## Search of crystals that contain potassium by band gap

The candidates are 12 crystals that contain potassium. The goal is a band gap of 11.451 eV, within 0.300 eV. We calculate the band gap of one candidate after another, with G0W0@PBE in VASP. The structures come from an earlier relaxation with PBEsol. For every candidate, the mean atomic mass is already available:

```json
[
  {"candidate": "KBr", "structure": "rock salt", "mean atomic mass (u)": 59.5},
  {"candidate": "K2PtF6", "structure": "P-3m1", "mean atomic mass (u)": 43.0},
  {"candidate": "CsKCl2", "structure": "R-3m", "mean atomic mass (u)": 60.7},
  {"candidate": "KSbF6", "structure": "Fm-3m", "mean atomic mass (u)": 34.4},
  {"candidate": "K2MgZnF6", "structure": "Fm-3m", "mean atomic mass (u)": 28.2},
  {"candidate": "KNa2Cl3", "structure": "Immm", "mean atomic mass (u)": 31.9},
  {"candidate": "K2PtCl6", "structure": "Fm-3m", "mean atomic mass (u)": 54.0},
  {"candidate": "K3BrCl2", "structure": "P-3m1", "mean atomic mass (u)": 44.7},
  {"candidate": "K2Pt", "structure": "antifluorite", "mean atomic mass (u)": 91.1},
  {"candidate": "KAlF4", "structure": "P4/mbm", "mean atomic mass (u)": 23.7},
  {"candidate": "K2BrCl", "structure": "P4/mmm", "mean atomic mass (u)": 48.4},
  {"candidate": "KSrHfBiO6", "structure": "F-43m", "mean atomic mass (u)": 61.0}
]
```

Earlier results for crystals that contain potassium show that a higher mean atomic mass mostly goes with a smaller band gap. We use this to choose.

Start with K2Pt. The result is 2.460 eV. The result is below the target. We pick a crystal with a lower mean atomic mass. This is KNa2Cl3, at 31.9 u. It gives 7.846 eV. The value is too low. A lower mean atomic mass should help, so we try KAlF4 (23.7 u). It gives 11.470 eV. This crystal matches the target. The search ends.